# Searching films that contain aluminium for a given electron affinity

We're looking among 13 films that contain aluminium for one with an electron affinity of 4.35 eV, to within 0.06 eV. We work through them one by one, using PBE+D3 in GPAW. The structures themselves were relaxed beforehand with PBE.

From earlier calculations we already know the band gap for every candidate. The table lists them.

```
candidate        crystal structure    film  band gap (eV)
AlB3N4(11-20)                 P3m1   6.8 Å          2.250
Al2SbAs(11-20)                 R3m   8.5 Å          0.959
AlGaSbAs(11-20)               P3m1   6.3 Å          0.596
AlN(10-10)                P6_3/mmc   8.6 Å          1.745
AlGaSbP(11-20)                 R3m   8.3 Å          0.961
AlGa2As2N(010)                Imm2   7.7 Å          0.184
Al5GaN6(10-10)                P31m  14.1 Å          2.918
Al2O3(0001)                   R-3c   4.4 Å          3.359
AlGaO3(0001)                   R-3   8.9 Å          3.451
AlInSbP(11-20)                P3m1   4.3 Å          1.558
AlH3(11-20)                   R-3c   4.5 Å          3.022
Al6As5P(010)                    Cm  18.1 Å          0.994
Al2PN(11-20)                  P3m1   3.5 Å          2.634
```

For films that contain aluminium, a larger band gap has mostly gone with a smaller electron affinity in earlier results, so that's a useful guide here.

1. The first candidate is Al2PN(11-20), which gives 3.07 eV.
2. Too low. Next is AlGaSbAs(11-20), whose band gap is smaller at 0.596 eV, and it gives 4.33 eV.

That matches the target of 4.35 eV within the tolerance, so this crystal is the one we wanted.